## Which of the crystals of space group R3m has the wanted effective electron mass?

We want to find, among 14 crystals of space group R3m, a crystal with an effective electron mass of 0.199 mₑ, allowing 0.020 mₑ either way. The effective electron mass is calculated one candidate after another with PBEsol in Quantum ESPRESSO 7.5. For each candidate, the band gap has been calculated before, and we gather these values in the table below.

<table>
<tr><th>candidate</th><th>band gap (eV)</th></tr>
<tr><td>ZrHfSn2O6</td><td>2.6</td></tr>
<tr><td>Zn3Cd2Te5</td><td>0.8</td></tr>
<tr><td>Cd2SeS</td><td>0.6</td></tr>
<tr><td>Cd5Se4S</td><td>0.5</td></tr>
<tr><td>Ti4NiPt3Ge4</td><td>0.8</td></tr>
<tr><td>Zn5Te4Se</td><td>0.7</td></tr>
<tr><td>Zn5Cd2Se7</td><td>0.7</td></tr>
<tr><td>ZnSe</td><td>1.2</td></tr>
<tr><td>Sc4ZnCdO8</td><td>3.3</td></tr>
<tr><td>Al7Sb3As4</td><td>0.5</td></tr>
<tr><td>Mg5Te4Se</td><td>1.9</td></tr>
<tr><td>Zn4CdS5</td><td>1.5</td></tr>
<tr><td>Zn4CdTe5</td><td>0.9</td></tr>
<tr><td>Al3In2P5</td><td>1.0</td></tr>
</table>

For crystals of space group R3m, earlier results indicate that band gap and effective electron mass mostly rise together: those with a larger band gap tend to have a larger effective electron mass. We let this steer the search.

1. For Zn4CdS5, our first candidate, the result is 0.160 mₑ.
2. That falls short, so we pick a candidate with a larger band gap, namely Mg5Te4Se (1.9 eV), which yields 0.198 mₑ.

With this result the search ends, since the crystal matches the target of 0.199 mₑ.